Target: density of ZrMo3N4 (P-3m1) equal to 8.91 g/cm³ within 0.02 g/cm³, varying pressure. Method PBEsol, code unnamed. The setting can only take the values 0, 3, 6, 9 and 12 GPa.

The initial calculation at 0 GPa gives 8.79 g/cm³. The last value is too low, and pressure raises the density. The next setting is therefore 3 GPa, with a result of 8.86 g/cm³. Fitting a line through the last two results puts the target near 5.1 GPa. I ran the nearest setting, 6 GPa: 8.94 g/cm³. Result: no match. The neighbouring settings 3 GPa and 6 GPa straddle 8.91 g/cm³, and neither is within the tolerance. 6 GPa is nearest, at 8.94 g/cm³, and a linear estimate between them places the target at about 4.9 GPa.

All runs described above, in the order they were made:

| pressure (GPa) | density (g/cm³) |
|---|---|
| 0 | 8.79 |
| 3 | 8.86 |
| 6 | 8.94 |